Using r2SCAN in GPAW 26.7.0, we calculate the minimum optical phonon frequency of candidates from a set of 9 crystals of space group Imm2, one at a time, until one lies within 2.00 cm⁻¹ of 67.93 cm⁻¹.

The table below lists the mean nearest-neighbour distance of each candidate, taken from earlier calculations.

| candidate | mean nearest-neighbour distance (Å) |
|---|---|
| SiGe2 | 2.412 |
| AlIn2As3 | 2.519 |
| AlIn2Sb3 | 2.725 |
| ZnCd2Te3 | 2.705 |
| SiGe5 | 2.424 |
| SiGe | 2.393 |
| AlGa2SbAs2 | 2.505 |
| GaIn2Sb2As | 2.617 |
| GaIn2As3 | 2.521 |

Among crystals of space group Imm2, a larger mean nearest-neighbour distance mostly goes with a lower minimum optical phonon frequency, according to earlier results. That helps us decide which candidate to try.

Our first candidate, AlIn2Sb3, gives a minimum optical phonon frequency of 50.03 cm⁻¹. The value is below the target, so we go to a smaller mean nearest-neighbour distance. GaIn2Sb2As, with 2.617 Å, gives 46.99 cm⁻¹. The result for GaIn2Sb2As breaks the rule of thumb, a reminder that the mean nearest-neighbour distance is not the only factor. The search continues. To bring the result up, we choose AlGa2SbAs2, whose mean nearest-neighbour distance of 2.505 Å is smaller. Its result is 66.77 cm⁻¹. This is the crystal we were looking for, so the search stops here.